Selecting from crystals that contain silver a crystal with a wanted elastic constant C12

Find, among 11 crystals that contain silver, one with an elastic constant C12 of 56.7 GPa within 2.0 GPa. Each candidate is calculated in turn with PET-MAD-S 1.6 in UPET. From earlier calculations, the candidates have the following values of formation energy.

\begin{tabular}{lr}
\hline
candidate & formation energy (eV/atom) \\
\hline
ScAgS2 (P-42\_1m) & -1.427 \\
Li3AgSe2 (R-3m) & -0.882 \\
Al3CuAg (P3m1) & -0.050 \\
AgSe (zinc blende) & 0.076 \\
BaIn2AgIr (I4mm) & -0.343 \\
AlCu2Ag (P3m1) & -0.061 \\
YAgSi (P-62m) & -0.650 \\
InAgAu3 (P3m1) & -0.060 \\
GaAg2BS4 (I-4) & -0.513 \\
AgHgH3 (cubic perovskite) & 0.737 \\
Ag3Bi2AsSe6 (P-3m1) & -0.231 \\
\hline
\end{tabular}

Earlier results for crystals that contain silver show formation energy and elastic constant C12 mostly rising together: a higher formation energy, a higher elastic constant C12. The next candidate is chosen accordingly. Calculating YAgSi first yields an elastic constant C12 of 45.5 GPa. Since the value is too low, BaIn2AgIr follows, its formation energy being higher at -0.343 eV/atom. It yields 33.2 GPa. The result for BaIn2AgIr moved away from the target, against the rule of thumb, so formation energy is not all that counts. The search goes on. To bring the value up, we choose a higher formation energy. AgSe has 0.076 eV/atom and gives 57.8 GPa. This crystal meets the tolerance and ends the search.